Objective: identify which of 9 crystals that contain tin has a volume per atom of 9.902 Å³, within 0.800 Å³. The volume per atom is calculated for one candidate at a time with PET-OMAD-S+D3(BJ) in UPET 0.3.1. Each candidate is listed with its mean atomic mass, which does not need to be calculated.

| candidate | mean atomic mass (u) |
|---|---|
| SnSO (P-4m2) | 55.59 |
| SrSnS3 (Pnma) | 60.50 |
| ZnIn2SnSb4 (I-42m) | 112.60 |
| SiSnC2 (P6_3mc) | 42.70 |
| Ba2TiSnO6 (Fm-3m) | 53.72 |
| Cs2SnPbI6 (Pmc2_1) | 135.31 |
| HfSnO4 (F-43m) | 60.20 |
| HfSn3O8 (Pmmm) | 55.22 |
| Li8SnPbO8 (Amm2) | 28.30 |

Earlier results for crystals that contain tin show that those with a higher mean atomic mass mostly have a larger volume per atom. This guides the choice of candidates. Run 1, Cs2SnPbI6: 39.698 Å³. Since the value exceeds the target, the search moves to a lower mean atomic mass. SiSnC2, at 42.70 u, gives 12.823 Å³. Assuming a linear relation between the last two points gives 32.63 u. The remaining candidate closest to this in mean atomic mass is Li8SnPbO8 (28.30 u). Its value is 10.246 Å³. This crystal meets the criterion, which concludes the search.